Target: a minimum optical phonon frequency of 286 cm⁻¹ for B2PN (R3m), within 1 cm⁻¹. Setting varied: biaxial strain in the (0001) plane. Method: PET-OMAD-S in UPET 0.3.1. Values are available at -2.4, -1.6, -0.8 and 0 %. Other settings have no entries.

First run: at 0 %, 289 cm⁻¹. At the end setting of the first run, the value was too high. So the search can only move one way. −1.6 % comes next, with a result of 281 cm⁻¹. The last two runs give a linear estimate of about −0.60 %. The next run is at −0.8 %, the nearest available setting. It gives 285 cm⁻¹. This is close enough to 286 cm⁻¹. The search is complete.